## Films that contain hydrogen screened by ionisation energy

The target was an ionisation energy of 2.865 eV, within 0.100 eV, among 8 films that contain hydrogen. Each candidate was calculated separately with PBE+D3(BJ) in GPAW 26.7.0. Before these calculations, all structures had been relaxed using PBEsol.

Earlier calculations had already given the band gap of every candidate. These values were as follows.

| candidate | crystal structure | film | band gap (eV) |
|---|---|---|---|
| Mg3H2I2Cl2(100) | – | 7 Å, I at the surface | 2.5 |
| Mg3H2Cl4(100) | – | 7 Å, Cl at the surface | 4.5 |
| NaHO(010) | P2_1/m | 6.7 Å | 2.7 |
| Mg3H2Br2Cl2(100) | – | 7 Å, Br at the surface | 4.1 |
| Li2HCl(10-10) | R-3m | 5.8 Å | 4.1 |
| Sr2MgH6(10-10) | P-3m1 | 18.7 Å | 1.7 |
| BaPbH6(11-20) | R-3m | 7.2 Å | 0.6 |
| Mg3H2Cl2F2(100) | – | 7 Å, F at the surface | 4.7 |

Since earlier results for films that contain hydrogen had mostly paired a larger band gap with a higher ionisation energy, this relation was used to pick the next candidate. Calculation began with NaHO(010), whose ionisation energy came out at 4.145 eV. The result exceeded the target, and Sr2MgH6(10-10), whose band gap was 1.7 eV, was chosen for its smaller band gap. It gave 2.859 eV. This crystal was the one sought, and no further candidates were examined.